Which crystal has a change in volume per atom of 2.537 %, within 0.100 %? There are 14 cadmium-doped crystals to choose from. We calculate the change in volume per atom for one at a time, with PET-OMat-S in UPET.

From earlier calculations, each candidate has a known distance to the site's neighbours. The table gives them.

```
candidate  crystal structure                                                                 defect  mean distance to neighbours (Å)
Sc2GaInN4               R-3m                                             Cd-doped, cell of 32 atoms                           2.3492
LiZn                   Fd-3m                                             Cd-doped, cell of 32 atoms                           2.7716
AlTlAsP                 P3m1                                             Cd-doped, cell of 36 atoms                           2.5900
MgAl2O4                 Cmcm                                             Cd-doped, cell of 70 atoms                           2.2240
SnP                rock salt                                             Cd-doped, cell of 32 atoms                           2.8179
Al2AsP                    Cm  Cd-doped, −3.6% biaxial strain in the (11-20) plane, cell of 36 atoms                           2.5374
Al2GaN3                 P3m1                                             Cd-doped, cell of 24 atoms                           2.1757
CaAgPO4                 Cmcm                                             Cd-doped, cell of 28 atoms                           2.4081
Ga2S3                   P6_1                                             Cd-doped, cell of 30 atoms                           2.5540
Y2O3                   P-3m1                                             Cd-doped, cell of 45 atoms                           2.5532
V3Au                   Pm-3n                                             Cd-doped, cell of 32 atoms                           2.7586
GaIn2P3                I-4m2      Cd-doped, −1% biaxial strain in the (001) plane, cell of 30 atoms                           2.5606
Al3Ga3PN5               P3m1                                             Cd-doped, cell of 36 atoms                           2.2411
GaInAsN                 P3m1                                             Cd-doped, cell of 36 atoms                           2.3811
```

What do earlier results tell us? For cadmium-doped crystals, the change in volume per atom is mostly smaller when the distance to the site's neighbours is larger. We pick candidates with this in mind.

For Cd-doped Sc2GaInN4, the first candidate, we get 2.172 %.

This is too low. So we pick a crystal with a smaller distance to the site's neighbours: Cd-doped Al3Ga3PN5, with 2.2411 Å. It gives 1.665 %.

The value for Cd-doped Al3Ga3PN5 went away from the target. The distance to the site's neighbours is clearly not the only factor. The search continues. We are too low. A crystal with a smaller distance to the site's neighbours should help. Cd-doped Al2GaN3 has 2.1757 Å and gives 3.350 %.

A linear estimate from the last two results gives a distance to the site's neighbours of about 2.2073 Å. Among the crystals left, Cd-doped MgAl2O4 is nearest, at 2.2240 Å. There we get 2.482 %.

This matches the target of 2.537 %, so this crystal is the answer.